This section determines the strain along [001] under uniaxial stress at which the density of VAlFe2 (Heusler) reaches 7.08 g/cm³, within 0.01 g/cm³, using PBEsol calculations in the unnamed code. Runs can be carried out at -4.5, -3, -1.5 and 0 %, and at no other setting.

The opening run is made at 0 % and gives 7.02 g/cm³. It is known that stretching a crystal usually lowers its density. As the result so far is too low, the search moves to -1.5 %, where the value is 7.08 g/cm³. This satisfies the tolerance, which concludes the search.